Target: band gap of MgO (rock salt) equal to 4.608 eV, within 0.030 eV. The biaxial strain in the (111) plane needed is found from PBE calculations in VASP 6.6.1. Only the settings -1.6, -0.8, 0, +0.8 and +1.6 % are available for calculation.

The search begins at 0 %, which gives 4.490 eV. Result too low. A second setting, −0.8 %, is tested to fix the direction. It gives 4.588 eV. This meets the target of 4.608 eV within the tolerance. No further runs were made.